# Which biaxial strain in the (001) plane gives KSbS2 (C2/c) the wanted band gap

Finding the biaxial strain in the (001) plane at which the band gap of KSbS2 (C2/c) is 1.31 eV, within 0.01 eV, took several PBEsol+D3(BJ) calculations in Quantum ESPRESSO, which I describe below. Before these calculations, the structures were relaxed with PBEsol. The settings open to us are -2, -1, 0, +1 and +2 %, and no other values can be run.

To begin with I tried 0 %, which gave 1.35 eV. Since the result was too high and one point alone gives no direction, I added a run at -1 %, which came out at 1.31 eV. Since this lies within the tolerance, the search was complete after two runs.